Using MACE with MACE-MPA-0, we looked for the strain along [11-20] under uniaxial stress at which Ti (hcp) attains a uniaxial stress of 0.31 GPa, accepting results within 0.07 GPa. Runs are available at -1, -0.5, +0.5 and +1 % and at no other settings.

The first run, at -1 %, gives -0.78 GPa.

The value so far is too low. Since more stretching needs more tensile stress, the next run moved to +0.5 %, which gave 0.34 GPa. This meets the target of 0.31 GPa within the tolerance, which concludes the search.